## Screening crystals that contain indium for a target maximum zone-centre phonon frequency without LO shift

Which of 9 crystals that contain indium has a maximum zone-centre phonon frequency without LO shift of 211.01 cm⁻¹, within 20.00 cm⁻¹? The maximum zone-centre phonon frequency without LO shift is calculated with SevenNet-0 in SevenNet 0.13.0, one candidate at a time. Earlier calculations give the bulk modulus of each candidate:

\begin{tabular}{lr}
\hline
candidate & bulk modulus (GPa) \\
\hline
Al3Ga3In2N8 (Cm) & 174.5 \\
AlIn5As3N3 (Cm) & 60.6 \\
InBi2 (P6/mmm) & 41.1 \\
In8Ag3Au (Pm-3m) & 43.1 \\
ScInO3 (cubic perovskite) & 124.4 \\
In2AsP (P3m1) & 51.3 \\
InAuTeSe (R3m) & 24.0 \\
ScInCdO4 (R3m) & 134.7 \\
ScZnInO4 (R3m) & 146.5 \\
\hline
\end{tabular}

Earlier results for crystals that contain indium show that those with a higher bulk modulus mostly have a higher maximum zone-centre phonon frequency without LO shift. This guides the choice.

First up: InBi2, with a maximum zone-centre phonon frequency without LO shift of 57.02 cm⁻¹.

That is too low, so a crystal with a higher bulk modulus is next: AlIn5As3N3, whose bulk modulus is 60.6 GPa. It gives 554.38 cm⁻¹.

Drawing a straight line through the last two points suggests a bulk modulus of roughly 47.1 GPa, so In8Ag3Au (43.1 GPa) is next. It gives 128.19 cm⁻¹.

Linear estimate: a bulk modulus near 46.5 GPa. The closest remaining candidate is In2AsP at 51.3 GPa, which yields 308.10 cm⁻¹.

Outcome: no crystal found. The results and the guiding rule point to a bulk modulus between 43.1 GPa and 51.3 GPa for the wanted crystal, with 211.01 cm⁻¹ as the aim, yet no untried candidate lies in that interval. Runs made: four runs. Closest result: 128.19 cm⁻¹, for In8Ag3Au.